### Screening crystals of four elements for a target formation energy

In this protocol the formation energy of 11 crystals of four elements is calculated one crystal after the other with MACE-MPA-0 in MACE 0.3.16 until one of them reaches -3.381 eV/atom within 0.100 eV/atom. For every candidate the mean atomic mass is known in advance, and it is given in the table below.

| candidate | mean atomic mass (u) |
|---|---|
| LaYAl2O6 (I-42m) | 37.8 |
| InBSbAs (R3m) | 80.6 |
| ScTaV2Re2 (Imm2) | 116.7 |
| Sr2RuSnO6 (Fm-3m) | 49.1 |
| HfTa2Mo2C5 (C2/m) | 79.2 |
| ZrNb2WN4 (P3m1) | 64.6 |
| MnFeNiCu (Pmmm) | 58.3 |
| LaFePtSn2 (I-4m2) | 125.5 |
| Ba2HgGeO5 (Pmm2) | 69.8 |
| Al2GaIn2P5 (Cm) | 50.8 |
| La4AlCuO8 (C2/m) | 55.3 |

Earlier results for crystals of four elements show that those with a higher mean atomic mass mostly also have a higher formation energy, and this guides the choice of the next candidate.

For ZrNb2WN4, with which the search opens, the result is -0.994 eV/atom.

Because the last result is too high, we move to Sr2RuSnO6, whose mean atomic mass of 49.1 u is lower. The calculation yields -2.069 eV/atom.

The result is above the target, so we continue with LaYAl2O6, a candidate with a lower mean atomic mass (37.8 u), and obtain -3.435 eV/atom.

This crystal thus meets the target within the tolerance, which concludes the search after three runs.